The task is to tune the share of Si replaced by Sn for TiSi3O8 (P3m1) until its band gap is 3.97 eV, give or take 0.09 eV. Each run is an MS2 calculation in GPAW. The structures used here come from an earlier relaxation with r2SCAN. Only 0, 33.3, 66.7 and 100 % can be used as settings.

Starting at 100 % gives 2.84 eV. As the first run was made at an end of the range and fell short, there is just one direction left to explore. Trying 33.3 % gives 3.92 eV. Close enough. The search stops after two runs.